### A target maximum zone-centre phonon frequency without LO shift among crystals of space group Cmmm

Our target is a maximum zone-centre phonon frequency without LO shift of 768.5 cm⁻¹, within 20.0 cm⁻¹, among 10 crystals of space group Cmmm. The maximum zone-centre phonon frequency without LO shift is calculated one crystal at a time with PBEsol in VASP 6.6.1. Each candidate's mean atomic mass is known in advance, and the table lists it.

```
candidate  mean atomic mass (u)
SiGeSn2O8                 38.84
In3Ni2Ag                  94.95
Al3Cu2Ir                  66.71
Si2GeSnO8                 31.29
TiIrO4                    50.68
NbFeO4                    35.46
Co3Pd                     70.80
TiMo                      71.91
InAsO4                    42.29
Sr2I2O                    89.01
```

The choice is guided by earlier results for crystals of space group Cmmm, in which those with a higher mean atomic mass mostly have a lower maximum zone-centre phonon frequency without LO shift.

First up is Si2GeSnO8, with a maximum zone-centre phonon frequency without LO shift of 860.5 cm⁻¹.

Since the result is above the target, we pick SiGeSn2O8, with a higher mean atomic mass of 38.84 u. Result: 800.9 cm⁻¹.

The last two results, joined by a straight line, suggest a mean atomic mass of about 42.94 u. Nearest among the rest is InAsO4 with 42.29 u, and it comes out at 769.6 cm⁻¹.

That is within the tolerance, so the search is over.